# SbTe3 (R3m): setting the lattice parameter a by changing the pressure

This search looks for the pressure at which the lattice parameter a of SbTe3 (R3m) comes to 4.0053 Å, within 0.0300 Å. Each run uses PBE+D3 in CP2K 2026.2. Only the values 0, 2, 4 and 8 GPa can be sampled in the calculations.

The first run, at 0 GPa, gives 4.2424 Å.

The last value was too high. It is known that pressure usually shortens the lattice parameters. This points to 4 GPa as the next setting. The run gave 4.0768 Å.

The step went the right way. Going further, to 8 GPa, gives 3.9219 Å.

The search stops here with no result within the tolerance. The neighbouring settings 4 GPa and 8 GPa bracket the target of 4.0053 Å. The closer one is 4 GPa, at 4.0768 Å. A linear estimate between them puts the target at about 5.8 GPa.